Target for this series: a maximum zone-centre vibration frequency of 503.3 cm⁻¹ for Si (P6_3/mmc), within 20.0 cm⁻¹, by adjusting the share of Si replaced by Sn. Calculations are done with PBE in the unnamed code. The accessible settings are limited to 0, 25, 50, 75 and 100 %, and the answer is therefore confined to these values.

At 100 %, the result was 180.1 cm⁻¹. Since the first run already sat at the end of the range and fell short of the target, the only settings left to test are on the opposite side. Setting 75 % was taken next and gave 310.6 cm⁻¹. The target was approached but not reached. The next run was therefore made further along, at 50 %, and it gave 334.2 cm⁻¹. The direction was correct but the step too small. Continuing to 0 % gave 497.4 cm⁻¹. The result agrees with the target of 503.3 cm⁻¹ within the tolerance, so no further runs are needed. The search took four runs.